Among 12 crystals of space group Cc that contain oxygen, one with a Debye temperature of 283 K, to within 10 K, is sought. Each candidate is calculated in turn with SevenNet-l3i5 in SevenNet.

For each candidate, the mean nearest-neighbour distance is known from earlier calculations:

| candidate | mean nearest-neighbour distance (Å) |
|---|---|
| TiSiN2O | 1.72 |
| SiGeP2O | 1.93 |
| Ga2CdO4 | 1.91 |
| NbSbO5 | 1.94 |
| GeCO4 | 1.46 |
| ZrSiN2O | 1.74 |
| Si2CSO | 1.80 |
| NbBiO5 | 1.98 |
| SiGeAs2O | 2.00 |
| LaYBe2O5 | 1.79 |
| NbAsO5 | 1.81 |
| LaScBe2O5 | 1.75 |

Among crystals of space group Cc that contain oxygen, a larger mean nearest-neighbour distance has mostly gone with a lower Debye temperature in earlier results. The search uses this to pick the next candidate. First, SiGeAs2O is calculated: 209 K. This is too low, so a crystal with a smaller mean nearest-neighbour distance is next: Ga2CdO4, at 1.91 Å. It gives 278 K. This crystal satisfies the target, and no further candidates are needed.